Using r2SCAN in the unnamed plane-wave code, runs at several settings of thickness of a film with (11-20) faces are made until the ionisation energy of SiGe2C (P3m1) lies within 0.020 eV of 4.976 eV. The crystal structures were relaxed beforehand with another method, PBEsol. At settings other than 3.5, 5.2, 7 and 8.7 Å, no runs are possible.

At 7 Å, the first run gives 4.674 eV. Too low so far. A second run at 8.7 Å, needed to see the direction, gives 4.635 eV. Wrong direction: the value moved away from the target, so 3.5 Å is tried on the other side and gives 4.966 eV. Since this lies within the tolerance of the target value, no further runs are needed.